Searching among crystals of space group Cmmm for a target maximum zone-centre phonon frequency without LO shift

Among 12 crystals of space group Cmmm, the aim is to find one with a maximum zone-centre phonon frequency without LO shift of 596.04 cm⁻¹, within 30.00 cm⁻¹, calculating one candidate at a time with SevenNet-0 in SevenNet. The table below lists the volume per atom of each candidate, taken from earlier calculations.

```
candidate    volume per atom (Å³)
MgCoF4                     11.764
Sr3TiRu2O9                 12.474
Al8CuIr2Ru                 17.024
LiNiF4                     10.670
Na2YS2F                    21.905
Fe2Ni2PdPt3                13.522
ZrHfN                      16.008
TiTa                       17.723
Ti6CN5                      9.681
Ta2PdO6                    12.432
Al3CoRu2                   13.084
VBO4                        8.454
```

Within crystals of space group Cmmm, earlier results show that the maximum zone-centre phonon frequency without LO shift is mostly lower where the volume per atom is larger. This tendency guides the selection.

For TiTa, the first candidate, the maximum zone-centre phonon frequency without LO shift comes out as 132.40 cm⁻¹.

Too low a result points to a smaller volume per atom, and LiNiF4, at 10.670 Å³, is calculated next, yielding 466.87 cm⁻¹.

To bring the value up, the next candidate is VBO4, whose volume per atom is smaller at 8.454 Å³. The result is 937.77 cm⁻¹.

According to a linear estimate from the last two results, the target lies at a volume per atom of about 10.062 Å³. Among those left, Ti6CN5 is nearest (9.681 Å³) and gives 576.19 cm⁻¹.

The tolerance is satisfied, which identifies this crystal as the one the search was looking for.